**Finding a crystal with a chosen density among crystals that contain titanium**

Among 14 crystals that contain titanium, we search for one with a density of 9.079 g/cm³ within 0.300 g/cm³, calculating each candidate separately with PBEsol in GPAW.

Below, the table lists the mean atomic mass of each candidate, which is already known.

| candidate | mean atomic mass (u) |
|---|---|
| Ti3AlO6 (R3) | 27 |
| HfTi2NbO8 (Cmmm) | 41 |
| TiSnH6 (Fm-3m) | 22 |
| TiZnCu2S4 (I-42m) | 46 |
| TiIrSi2 (Pmmm) | 74 |
| NaTi2BiO6 (P4mm) | 42 |
| Ti3Ta5C4 (P3m1) | 91 |
| Sr2TiSnO6 (Fm-3m) | 44 |
| Hf3TiNb2N6 (P-3m1) | 71 |
| ZrTi3CrN5 (Cm) | 36 |
| TiTa2PbSe8 (Cm) | 104 |
| ZrTi2Pb3O9 (P4/mmm) | 64 |
| TiSn3Se4S4 (R3m) | 71 |
| ZrTiRuN3 (P3m1) | 47 |

For crystals that contain titanium, earlier results show that a higher mean atomic mass mostly goes with a higher density, and the choice of candidates followed this trend.

Starting with TiSnH6, the calculated density is 2.743 g/cm³.

Because this is too low, we move to a higher mean atomic mass and calculate TiIrSi2, whose mean atomic mass is 74 u. This gives 9.091 g/cm³.

The search stopped here, since this crystal gives the required value within the tolerance.